### Setting the ionisation energy of Si (P6_3/mmc) by thickness of a hydrogen-capped film with (11-20) faces

Target: an ionisation energy of 5.20 eV ± 0.05 eV for Si (P6_3/mmc). Setting varied: thickness of a hydrogen-capped film with (11-20) faces. Method: PBEsol in VASP. Runs are available only at 3.8, 5.7, 7.7 and 9.6 Å.

The first run, at 3.8 Å, gives 5.64 eV. With the first run at an end of the range and its result too high, the remaining candidates lie on one side. 5.7 Å is run next and gives 5.20 eV. The value falls inside the tolerance, and the search ends here.